The biaxial strain in the (010) plane is sought at which TaAlO4 (Pbcn) has a density of 7.371 g/cm³ within 0.010 g/cm³. Each run is a PBEsol calculation in the unnamed plane-wave code. Runs can be performed at -1.6, -0.8, 0, +0.8 and +1.6 % and at no other setting.

At 0 %, the first result is 7.510 g/cm³. The value so far is too high. Since stretching a crystal usually lowers its density, the next setting is +1.6 %, which gives 7.366 g/cm³.

The result is within the tolerance, so the search stops here, after two runs. Between the runs, interpolation gives 7.371 g/cm³ at about +1.544 %.